Search for a target minimum direct gap among crystals that contain sulfur

A crystal with a minimum direct gap of 1.99 eV within 0.10 eV is sought among 10 crystals that contain sulfur. The calculations, performed one candidate at a time, employ PBEsol+D3 in GPAW 26.7.0. The crystal structures were relaxed beforehand with HSE06+D3. For every candidate, the mean atomic mass is available beforehand and is summarized in the table.

```
candidate    structure  mean atomic mass (u)
H4CSN2          Pmc2_1                   9.5
Mg2Al2Te2S3      P-3m1                  50.4
Mg2Ga2Te2S3      P-3m1                  59.9
Ga8Se5S3          P3m1                  65.6
CS2               Cmce                  25.4
CS2               Pnma                  25.4
HgS               Pnma                 116.3
Bi2S2O          P4/nmm                  99.6
Mg2In2Te2S3      P-3m1                  70.0
CS2               Pbcn                  25.4
```

For crystals that contain sulfur, prior data suggest that the mean atomic mass and the minimum direct gap move in opposite directions: a higher mean atomic mass mostly coincides with a smaller minimum direct gap. This relation is used to guide the search.

For the first candidate, Mg2In2Te2S3, the calculation yields 1.46 eV. This result is too low, so a crystal with a lower mean atomic mass is chosen next: Mg2Al2Te2S3, with a mean atomic mass of 50.4 u. It gives 2.85 eV. A linear estimate from the two most recent results suggests a mean atomic mass of approximately 62.5 u. The nearest remaining candidate is Mg2Ga2Te2S3, with 59.9 u, which yields 1.95 eV. The calculated value for Mg2Ga2Te2S3, 1.95 eV, fulfils the target of 1.99 eV, ending the search after three runs.